Which biaxial strain in the (110) plane puts the density of InP (zinc blende) at 4.728 g/cm³, within 0.010 g/cm³? Calculations with PBEsol in Quantum ESPRESSO settle it. Runs are only available at -2, -1, 0, +1 and +2 %.

A first run at 0 % gives 4.760 g/cm³. So far the result is too high. Because stretching a crystal usually lowers its density, the setting moves to +2 %, which gives 4.637 g/cm³. Since the target falls between 0 % and +2 %, I tried +1 % in between and got 4.699 g/cm³. The target of 4.728 g/cm³ lies between the results for 0 % and +1 %, which are adjacent settings, yet neither is within the tolerance. +1 % comes closest at 4.699 g/cm³. Linear interpolation puts the crossing near +0.5 %.